## Searching crystals that contain rubidium for a wanted band gap

Among 12 crystals that contain rubidium, we look for a band gap of 0.940 eV. A deviation of up to 0.200 eV is accepted. Candidates are calculated one by one with LDA (VWN), using FLEUR. Geometry: relaxed with PBEsol before the calculations shown here.

Known in advance: the mean atomic mass of each candidate. Here it is:

| candidate | structure | mean atomic mass (u) |
|---|---|---|
| Cs3Rb | Fm-3m | 121.0 |
| RbBr | rock salt | 82.7 |
| RbLaSe2 | R-3m | 95.6 |
| RbLaS2 | R-3m | 72.1 |
| RbLiSe | P4/nmm | 57.1 |
| RbBiSe2 | R-3m | 113.1 |
| RbCl | CsCl type | 60.5 |
| Rb3I2Br | P4/mmm | 98.4 |
| Rb3Sb | P6_3/mmc | 94.5 |
| RbKHg7 | P3m1 | 169.9 |
| RbLaO2 | R-3m | 64.1 |
| RbH | rock salt | 43.2 |

We use a trend from earlier results. In crystals that contain rubidium, the band gap is mostly smaller when the mean atomic mass is higher.

1. We calculate RbKHg7 first. It gives 0.000 eV.
2. This is too low. So the next crystal should have a lower mean atomic mass. We take Cs3Rb, with mean atomic mass 121.0 u. It gives 0.000 eV.
3. Since the result is too low, we choose a crystal with a lower mean atomic mass. This is Rb3I2Br, at 98.4 u. Its result is 3.108 eV.
4. A straight line through the last two results puts the target at a mean atomic mass of about 114.2 u. Of the remaining candidates, RbBiSe2 comes nearest (113.1 u). It gives 0.990 eV.

This is the crystal we wanted. It took four runs.